Question: which of 13 crystals of four elements reaches a volume per atom of 13.30 Å³, within 0.60 Å³? Candidates are taken one by one and calculated with GFN1-xTB in tblite 0.8.0. For every candidate the mean atomic mass is known in advance. It is given in the table below.

| candidate | structure | mean atomic mass (u) |
|---|---|---|
| CuAg3Br2Cl2 | R-3m | 77 |
| Al2Ga3InP6 | Pm | 47 |
| NbWMo2S8 | Pmm2 | 60 |
| HfTi3CN3 | R3m | 47 |
| AlB3P2N2 | Imm2 | 19 |
| AlIn3As2P2 | R3m | 73 |
| AlGa3SbP5 | R3m | 51 |
| Al2In2SbAs3 | R3m | 79 |
| Al2In2P3N | Pmm2 | 49 |
| Al3InAs2P2 | P3m1 | 51 |
| MgZnGa4O8 | F-43m | 35 |
| AlB3As3N | P3m1 | 37 |
| Al3GaIn2P6 | P3m1 | 47 |

For crystals of four elements, earlier results suggest that mean atomic mass and volume per atom rise together: a higher mean atomic mass usually means a larger volume per atom. This is how the candidates are chosen.

The search begins with NbWMo2S8, whose volume per atom is 17.15 Å³. Above the target. Next is Al2Ga3InP6, with a mean atomic mass of 47 u, which is lower. The calculation gives 22.54 Å³. For Al2Ga3InP6 the value went the wrong way. This shows that mean atomic mass is only a rough guide, and the search continues. Since the value lies above the target, we take AlB3P2N2, whose mean atomic mass is lower at 19 u. Its result is 13.25 Å³. So this crystal meets the target 13.30 Å³, and no further candidates need to be checked.